## Selecting one of the crystals of space group P3m1 by its longitudinal speed of sound

This memo covers a search through 14 crystals of space group P3m1 for a longitudinal speed of sound of 3.3 km/s, with a tolerance of 0.2 km/s. I run r2SCAN calculations in the unnamed plane-wave code on one candidate at a time. Earlier calculations give the volume per atom for each candidate, as follows.

```
candidate,volume per atom (Å³)
Al5GaAs3N3,15.936
Ta2NbSiC4,13.134
AlGa3In2N6,12.573
ZrWN,13.946
Ti3Al2WC2,13.553
ZrMoN,14.073
TiAl2Rh,15.308
Hf2NbCN2,11.588
HfMoN,13.688
MgHgTeSe,30.995
Rb2KTa2NbO9,13.188
TiMoN,12.146
Cd4TeSe3,30.398
Zn3CdTe3Se,28.674
```

Earlier results for crystals of space group P3m1 show that those with a larger volume per atom mostly have a lower longitudinal speed of sound. This relation guides the choice among the candidates. The first candidate is HfMoN, with a longitudinal speed of sound of 5.9 km/s. That is too high, so the next candidate should have a larger volume per atom. I chose Zn3CdTe3Se, whose volume per atom is 28.674 Å³. It gives 3.7 km/s. Above the target, so next comes Cd4TeSe3, whose volume per atom is larger at 30.398 Å³. It gives 3.5 km/s. That is within tolerance of the target, so this is the crystal the search was for.